Which of 15 crystals of space group P4/mmm has a basal-plane phonon-limited resistivity at 300 K of 34.90 μΩ cm, within 1.00 μΩ cm? The basal-plane phonon-limited resistivity at 300 K is calculated with PBEsol in the unnamed code, one candidate at a time. Previously calculated values of Drude plasma energy are as follows.

| candidate | Drude plasma energy (eV) |
|---|---|
| HfTiCN | 5.937 |
| NbGaCo2 | 5.316 |
| InAuPd2 | 3.933 |
| Hf2CN | 6.481 |
| Ta3AlRu2 | 3.987 |
| TaV | 6.989 |
| NiCu2Pt | 6.031 |
| TaW3 | 7.286 |
| CuPt3 | 7.067 |
| Ta3In | 3.763 |
| AlGaCo2 | 4.056 |
| NbW3 | 7.317 |
| NbWMo2 | 7.824 |
| TiGa2Ag | 4.550 |
| Ti3AlRu2 | 2.797 |

In earlier results for crystals of space group P4/mmm, the basal-plane phonon-limited resistivity at 300 K is mostly lower when the Drude plasma energy is higher. This relation is used to select the next candidate.

1. The first candidate is NiCu2Pt, with a calculated basal-plane phonon-limited resistivity at 300 K of 6.34 μΩ cm.
2. The value lies below the target, so Ti3AlRu2, whose Drude plasma energy is lower at 2.797 eV, is calculated next. It gives 51.19 μΩ cm.
3. From a straight line through the last two results, the target corresponds to a Drude plasma energy of about 3.972 eV. The nearest candidate left is Ta3AlRu2, with 3.987 eV. It gives 35.52 μΩ cm.

This lies inside the tolerance, which identifies this crystal as the one sought.